Tuning the volume per atom of WMoO6 (P4/nmm) by pressure

This search finds the pressure for which WMoO6 (P4/nmm) reaches a volume per atom of 13.29 Å³, with a tolerance of 0.04 Å³. Runs use r2SCAN in VASP 6.6.1. The available settings are limited to 0, 2.5, 5 and 10 GPa. No other values can be run.

At 0 GPa, the result is 14.08 Å³. The value is too high. Since pressure lowers the volume per atom, the next run uses 5 GPa, which gives 13.62 Å³. A linear estimate from the last two runs puts the target at about 8.6 GPa. The run at 10 GPa, the closest setting, gives 13.28 Å³. The result lies within the tolerance, and no further runs are needed.